## Which of the crystals that contain gallium has the wanted formation energy

The task is to find, among 11 crystals that contain gallium, one with a formation energy of -0.1059 eV/atom, within 0.0200 eV/atom. Candidates are calculated one by one with PET-OMAD-S in UPET. Below are the candidates with their volume per atom, taken from earlier calculations.

| candidate | volume per atom (Å³) |
|---|---|
| Al2GaInSbAs3 (Cm) | 25.59 |
| AlGa3SbP3 (Pmm2) | 22.09 |
| AlGa4As4N (R3m) | 20.04 |
| Ga2In2SbAs3 (Pmm2) | 26.83 |
| Ga2InSb2As (I-4m2) | 28.39 |
| YGa2In3N6 (Amm2) | 11.98 |
| Al3Ga4P7 (R3m) | 20.26 |
| AlGa3In4N8 (Pm) | 13.20 |
| Al2GaSb3 (P3m1) | 28.93 |
| AlGa4InN6 (Cm) | 11.87 |
| YSc2Ga2N5 (R3m) | 11.04 |

Earlier results for crystals that contain gallium show that a larger volume per atom mostly goes with a higher formation energy. This guides the choice among these candidates.

The first candidate is AlGa3In4N8. Its formation energy comes out at -0.3760 eV/atom. Below target. We move to a larger volume per atom and calculate AlGa4As4N, at 20.04 Å³. This gives -0.2564 eV/atom. By a linear estimate, the target corresponds to a volume per atom of about 28.65 Å³. Among those left, Ga2InSb2As (28.39 Å³) is closest. The calculation gives -0.1262 eV/atom. Since the result is too low, the next choice is Al2GaSb3, with a larger volume per atom of 28.93 Å³. The calculation gives -0.1182 eV/atom. The search ends with Al2GaSb3, at -0.1182 eV/atom, after four runs.